We want to find the pressure at which CaMgC2O6 (R-3) has a lattice parameter c of 15.07 Å, give or take 0.04 Å. The runs use PBEsol in VASP 6.6.1. The settings available for a run are 0, 3, 6 and 9 GPa, and nothing in between.

At 0 GPa, the first calculation comes out at 15.85 Å. The result so far is too high. Since pressure usually shortens the lattice parameters, the next run moves to 6 GPa, which gives 15.29 Å. A straight line through the last two runs reaches the target at about 8.4 GPa. The nearest available setting is 9 GPa, which gives 15.05 Å. This is within the tolerance of the target, so the search stops here.